### Finding a crystal with a chosen elastic constant C12 among crystals that contain oxygen

This entry searches 13 crystals that contain oxygen for an elastic constant C12 of 37.3 GPa. A deviation of 7.0 GPa is accepted. Each candidate is calculated in turn with PET-OMAD-S+D3(BJ) in UPET 0.3.1. Earlier calculations give the mean nearest-neighbour distance of each candidate. The table lists these values.

| candidate | mean nearest-neighbour distance (Å) |
|---|---|
| GaBiTeO6 (P312) | 2.0235 |
| LaOF (R-3m) | 2.4505 |
| Si3GeO8 (R-3) | 1.8037 |
| GaBiSO6 (P312) | 1.7868 |
| CaTiO3 (cubic perovskite) | 2.0655 |
| Li2VBiO6 (R3) | 1.9027 |
| Au2O (Pn-3m) | 2.0092 |
| Ag2O (Pn-3m) | 2.0186 |
| ZnO (wurtzite) | 1.9587 |
| GeO2 (P4_2/mnm) | 1.8786 |
| Cu2O (Pn-3m) | 1.8126 |
| TiO2 (P4_2/mnm) | 1.9352 |
| Na2O (Pn-3m) | 2.1390 |

This search draws on earlier results for crystals that contain oxygen. In those, the elastic constant C12 was mostly lower when the mean nearest-neighbour distance was larger. The next candidate is chosen accordingly. The first candidate is ZnO. Its elastic constant C12 comes out as 130.3 GPa. This is above the target. The next candidate should have a larger mean nearest-neighbour distance. The choice is Na2O (2.1390 Å), which gives 32.6 GPa. This crystal is the one that was looked for.